## Biaxial strain in the (010) plane as a means of adjusting the minimum direct gap of BN (Fmm2)

The aim was to find the biaxial strain in the (010) plane that brings the minimum direct gap of BN (Fmm2) to 4.430 eV, within 0.020 eV. The calculations used LDA in SIESTA 5.4.2. Calculations are available only at -2.4, -1.2, 0, +1.2 and +2.4 %.

The first run, at 0 %, gave 4.350 eV. Since one run alone gives no direction and the value was too low, a second run followed at -2.4 %. It yielded 4.522 eV. Drawing a straight line through the last two results gives about -1.1 % for the target. The closest setting available, -1.2 %, gave 4.435 eV. This meets the tolerance. In total, the search required three runs.

A complete record of the runs, in the order in which they were made, is given in the table below.

| strain (%) | minimum direct gap (eV) |
|---|---|
| 0 | 4.350 |
| -2.4 | 4.522 |
| -1.2 | 4.435 |